# Finding the pressure at which Ba3ZrTi2O9 (Pmm2) reaches a target lattice parameter b

Target: a lattice parameter b of 12.12 Å ± 0.01 Å for Ba3ZrTi2O9 (Pmm2). Runs with PBE in CP2K vary the pressure until the target is met. Runs are possible only at 0, 4, 8 and 16 GPa.

At 0 GPa, the first result is 12.20 Å. With the value too high, the search turns to 8 GPa, because pressure usually shortens the lattice parameters. The run gives 12.05 Å.

A straight line through the last two results puts the target at roughly 4.3 GPa. At 4 GPa, the nearest setting available, the value is 12.12 Å. The result is close enough to the target of 12.12 Å. The search stops here.